At which strain along [100] under uniaxial stress does the volume per atom of Si2GeO6 (C2) come to 13.154 Å³, within 0.009 Å³? We answer this with PBEsol calculations in Quantum ESPRESSO. Runs are available at 0, +0.8, +1.6 and +2.4 % and at no other setting.

The first run, at 0 %, gives 13.037 Å³. With the value too low, the study turns to the side that the physics favours, because stretching a crystal usually gives it more volume. It runs +0.8 % and obtains 13.097 Å³. From the last two runs, a linear estimate puts the target at about +1.56 %. The run at +1.6 %, the nearest available setting, returns 13.157 Å³. With this the search reaches 13.154 Å³ within the tolerance and stops.

The table that follows summarizes the runs above, ordered as we make them.

| strain (%) | volume per atom (Å³) |
|---|---|
| 0 | 13.037 |
| 0.8 | 13.097 |
| 1.6 | 13.157 |